Goal: find the thickness of a film with (001) faces at which VC (rock salt) has a mean nearest-neighbour distance of 2.008 Å, give or take 0.002 Å. Method: PET-OMat-S in UPET. For this check, the available settings are 4.1, 10.3, 16.5 and 22.6 Å, so the answer has to come from one of those.

Starting point 4.1 Å, result 2.005 Å. First run: an extreme setting, and the value is too low. There is nothing further out in that direction, so the search moves the other way. 10.3 Å gives 2.009 Å. This one is inside the tolerance, and the search ends with two runs.